**Looking through crystals of space group P4/mmm that contain oxygen for a target value of density**

Using MACE 0.3.16 with MACE-MPA-0, candidates among 8 crystals of space group P4/mmm that contain oxygen are calculated one by one until one has a density of 7.50 g/cm³, within 0.07 g/cm³.

For each candidate the table gives the mean atomic mass, which is known beforehand.

```
candidate  mean atomic mass (u)
YScAl2O6                   28.4
SrAsNO2                    41.7
SrPbO2                     81.7
Ba2ZrNbO6                  55.5
ZrCd2SnO6                  53.1
Sr2MnCoO5                  41.0
HfTiSn2O6                  56.0
Sr2NbRuO6                  46.5
```

Among crystals of space group P4/mmm that contain oxygen, a higher mean atomic mass mostly goes with a higher density, according to earlier results. The choice follows this.

1. For ZrCd2SnO6, taken first, the density is 6.42 g/cm³.
2. The result lies below the target. The next candidate therefore has a higher mean atomic mass: HfTiSn2O6, at 56.0 u, which gives 6.96 g/cm³.
3. The result is below target. Next comes SrPbO2, whose mean atomic mass is higher at 81.7 u, and it gives 7.52 g/cm³.

Close enough to 7.50 g/cm³, so this crystal is the answer. Stopped after three runs.